This search looks for the pressure that brings the mean nearest-neighbour distance of MnCoNi6 (R-3m) to 2.384 Å within 0.003 Å. All runs use PET-OMat-S in UPET 0.3.1. Only the settings 0, 4, 8 and 16 GPa were available for the runs.

With the setting at 0 GPa, the first result is 2.419 Å.
The value so far is too high. Since pressure usually brings the atoms closer together, the next setting is 8 GPa, which gives 2.386 Å.
That result lies close enough to 2.384 Å, so no further run is needed.